There are 9 crystals that contain selenium to choose from, and the goal is a minimum direct gap of 1.965 eV within 0.060 eV. Candidates are calculated in turn with HSE06@PBE in GPAW. The crystal structures were relaxed with PBEsol beforehand, and these calculations use those geometries. The following list gives the mean atomic mass of each candidate, known in advance.

| candidate | mean atomic mass (u) |
|---|---|
| Mg2HgTe2Se (I-4m2) | 97 |
| MgZnSeS (Pmm2) | 50 |
| Zn4Se3S (Cm) | 66 |
| LiTaSe2 (P6_3/mmc) | 86 |
| NaBiSe2 (R3m) | 97 |
| Mg2Zn3CdSe6 (P3m1) | 69 |
| Pb7TeSe6 (C2/m) | 147 |
| Zr3HfSe8 (P-43m) | 90 |
| KNaSe (Pnma) | 47 |

Among crystals that contain selenium, a higher mean atomic mass has mostly gone with a smaller minimum direct gap in earlier results, so the next candidate is chosen accordingly.

First up is Mg2Zn3CdSe6. Its minimum direct gap comes out at 2.035 eV. Too high. The next candidate is LiTaSe2, whose mean atomic mass is higher at 86 u, and it gives 1.964 eV. The value is acceptably close to 1.965 eV, which makes this crystal the answer.